# Adjustment of the biaxial strain in the (100) plane for a chosen in-plane stress of SnSiO4 (C2/m)

Calculations with the unnamed plane-wave code at the PBEsol level were used to find the biaxial strain in the (100) plane for which the in-plane stress of SnSiO4 (C2/m) lies within 0.100 GPa of -1.220 GPa. I could run the calculations only at the following settings: -2, -1, +1 and +2 %.

At +2 %, the first calculation yielded 1.159 GPa.

The last result was too high, and because more stretching needs more tensile stress, the following run used -1 %. It returned -0.620 GPa.

From a straight line through the previous two runs, I estimated about -2.0 %. The nearest setting available was -2 %, where the value came out as -1.274 GPa.

With this value inside the tolerance, I ended the search, having made three runs.